### Which of the films with (11-20) faces has the surface energy I want?

I had 12 films with (11-20) faces and wanted one with a surface energy of 0.273 J/m², give or take 0.010 J/m². Using r2SCAN in VASP, I calculated the surface energy for one candidate after another.

For each candidate, the mean nearest-neighbour distance is known from earlier calculations. Here are the values.

| candidate | crystal structure | film | mean nearest-neighbour distance (Å) |
|---|---|---|---|
| CdHgSeS(11-20) | R3m | 4.2 Å | 2.504 |
| B2PN(11-20) | R3m | 8.7 Å | 1.633 |
| Mg2Cd3Te5(11-20) | R3m | 4.6 Å | 2.742 |
| CdHgS2(11-20) | R3m | 6.2 Å | 2.487 |
| Mg2PCl(11-20) | P-6m2 | 6.7 Å | 2.531 |
| In5Sb3As2(11-20) | R3m | 6.7 Å | 2.734 |
| GeSnTeSe(11-20) | R3m | 6.3 Å | 2.642 |
| Ga3In2SbAs4(11-20) | R3m | 6.3 Å | 2.500 |
| Al2InAs3(11-20) | P3m1 | 4.1 Å | 2.427 |
| Ga2AsP(11-20) | R3m | 3.9 Å | 2.318 |
| MgCd2Te2Se(11-20) | P3m1 | 4.5 Å | 2.645 |
| ZrHfN2(11-20) | P-6m2 | 6.3 Å | 2.123 |

In earlier results for films with (11-20) faces, a larger mean nearest-neighbour distance is mostly paired with a lower surface energy. I used that pattern to decide which candidate to try.

I began with CdHgS2(11-20) and got 0.378 J/m². The result is above the target, so I picked Mg2PCl(11-20), whose mean nearest-neighbour distance is larger at 2.531 Å. It gives 0.371 J/m². The value is too high, so the next candidate has a larger mean nearest-neighbour distance: GeSnTeSe(11-20), at 2.642 Å, giving 0.353 J/m². Since the value is too high, I chose MgCd2Te2Se(11-20), with a mean nearest-neighbour distance of 2.645 Å, which is larger. The result is 0.266 J/m². So this is the crystal the search was meant to find.